We require the shear strain between [001] and [110] that brings the band gap of CaSe (rock salt) to 3.529 eV (tolerance 0.005 eV). Runs were made with VASP 6.6.1 at the G0W0@PBE level. The crystal structures were relaxed beforehand with PBEsol. Calculations can only be run at the following settings: 0, +1.12, +2.25 and +3.38 %.

A first calculation at 0 % yields 3.597 eV.

Because the first setting was at the edge of the range and its value was too high, the remaining settings all lie in one direction. +2.25 % follows and returns 3.528 eV.

That is close enough to the target, and the search stops at this point.

For exactly 3.529 eV, interpolation between the runs gives a setting of about +2.22 %.